The band gap of Sb2S3 (C2/m) as a function of share of Sb replaced by Bi

We search for the share of Sb replaced by Bi that brings the band gap of Sb2S3 (C2/m) to 0.84 eV within 0.02 eV, using LDA in PySCF 2.15.1. The structures come from a prior relaxation with r2SCAN+D3(BJ). Runs are available at 0, 25, 50, 75 and 100 % and at no other setting.

Our first run uses 100 % and returns 0.54 eV.

With the first run at an end setting already too low, the search continues in the one direction left open. It tries 75 % and obtains 0.67 eV.

A straight line through the last two runs reaches the target at about 42 %. The nearest available setting, 50 %, gives 0.68 eV.

Still short of the target, we push on in the same direction to 25 %, which gives 0.83 eV.

The result lies within the tolerance, which ends the search after four runs.